Finding the biaxial strain in the (11-20) plane that gives ZnCd2Se3 (P3m1) the wanted band gap

Let's find which biaxial strain in the (11-20) plane brings the band gap of ZnCd2Se3 (P3m1) to 0.494 eV, within 0.007 eV. The calculations use PBEsol in VASP 6.6.1. We can only run the calculation at a fixed set of settings, namely -1.5, -0.75, 0, +0.75 and +1.5 %.

Our first setting is 0 %, and it gives 0.563 eV.

We're above the target, and from one run we can't see which way to go. The next run, at +1.5 %, gives 0.425 eV.

A linear estimate from the last two points puts the target near +0.75 %. So we go to +0.75 %, the closest available setting, and get 0.496 eV.

Since this is within the tolerance of the target value, there is no need for another run.